Calculations at the PBEsol level in ABINIT 10.8.3 were used to locate the pressure at which WO3 (ReO3 type) attains a volume per atom of 13.200 Å³, to within 0.050 Å³. Runs can be carried out only at 0, 5, 10 and 20 GPa, with no intermediate settings.

A first calculation at 5 GPa gives a value of 13.407 Å³. With the current value too high, the choice of the next setting follows from the fact that pressure lowers the volume per atom. Accordingly, 20 GPa is calculated next and yields 12.753 Å³.

The linear estimate based on the last two runs is about 9.7 GPa, and the closest setting that can be used, 10 GPa, gives 13.170 Å³. The value is within the tolerance, which ends the search.